Searching films that contain silicon for a given work function

The question addressed here is which of 14 films that contain silicon reaches a work function of 4.825 eV, allowing a deviation of 0.040 eV. Candidates were calculated singly with PBE in GPAW.

Earlier calculations provide the mean nearest-neighbour distance for every candidate, as given in the following table.

```
candidate	crystal structure	film	mean nearest-neighbour distance (Å)
W3Si5Ge(010)	Imm2	19.5 Å	2.60
NbSi2(0001)	P6_422	6.6 Å	2.59
TiIrSi2(010)	Pmc2_1	14.0 Å	2.41
W3Si4Ge2(100)	Fmm2	9.2 Å	2.55
HfSiSe(100)	P4/nmm	8.9 Å	2.62
Ti2MoSi6(001)	C222	19.6 Å	2.56
NiPtSiGe(010)	P2_1/m	7.2 Å	2.33
SrSi(001)	Cmcm	16.2 Å	2.84
LaRu2Si2(101)	I4/mmm	11.7 Å	2.54
TaSi2(0001)	P6_422	8.8 Å	2.60
TiPdSi2(100)	Pmn2_1	5.9 Å	2.51
TiTaSi2(100)	–	7 Å, Ta at the surface	2.64
SiGePbC(11-20)	R3m	5.8 Å	2.09
SiC2(11-20)	P3m1	7.4 Å	1.67
```

Earlier results for films that contain silicon show that those with a larger mean nearest-neighbour distance mostly have a smaller work function. This tendency guides the choice of the next candidate.

Starting with TaSi2(0001), the result is 4.224 eV.

To raise the result, a candidate with a smaller mean nearest-neighbour distance is needed. TiIrSi2(010), at 2.41 Å, gives 4.679 eV.

Linear estimate from the last two points: target at a mean nearest-neighbour distance of about 2.35 Å. Closest remaining candidate: NiPtSiGe(010), at 2.33 Å. Result: 4.705 eV.

Linear estimate from the last two results: a mean nearest-neighbour distance of about 1.96 Å. The closest remaining candidate is SiGePbC(11-20), at 2.09 Å. It gives 4.523 eV.

The result for SiGePbC(11-20) does not follow the expected trend and moves away from the target. The mean nearest-neighbour distance is therefore only a partial guide, and further candidates are considered. As the result falls short of the target, the search moves to a smaller mean nearest-neighbour distance. The next candidate, SiC2(11-20) (1.67 Å), yields 4.836 eV.

The result falls within the tolerance, so this crystal is the one that was looked for, and the search ends after five runs.